Target: static permittivity of 19.0, tolerance 0.7. Candidates: 10 crystals of space group P2. Method: r2SCAN. Program: the unnamed code. Calculations are made one candidate at a time. Values of minimum direct gap for all candidates are available from earlier calculations and are given in the table.

| candidate | minimum direct gap (eV) |
|---|---|
| LuTa2InO8 | 4.3 |
| TaNbGa2O8 | 3.9 |
| SiGeO4 | 5.2 |
| TaNbBi2O8 | 2.7 |
| HfSiO4 | 5.3 |
| ZrSiO4 | 5.3 |
| Sc2TaNbO8 | 4.2 |
| SnSiO4 | 2.9 |
| Hf3SnO8 | 4.5 |
| TaNbIn2O8 | 4.1 |

In earlier results for crystals of space group P2, crystals with a larger minimum direct gap mostly had a lower static permittivity, and this is used to direct the search. The first candidate is SiGeO4. Its static permittivity is 5.2. Below target. Selecting a smaller minimum direct gap: Hf3SnO8, minimum direct gap 4.5 eV, result 18.6. This crystal meets the criterion, which concludes the search.